The target is a Young's modulus of 415.25 GPa for YN (rock salt), within 8.00 GPa, and the variable to adjust is the share of Y replaced by Ti. Each run was a calculation with PBEsol in Quantum ESPRESSO 7.5. For this part of the report, the only settings that could be modelled were 0, 25, 75 and 100 %.

Starting at 25 % gives a value of 342.40 GPa. As the value is too low and the right direction is not yet known, the next run was at 100 %. It gives 468.87 GPa.

A straight line through the last two runs reaches the target at about 68 %. The nearest available setting is 75 %, which gives 416.47 GPa. As this falls within the tolerance, no further runs were needed.

The runs are set out below in the order they were done.

```
share replaced (%)  Young's modulus (GPa)
25                                 342.40
100                                468.87
75                                 416.47
```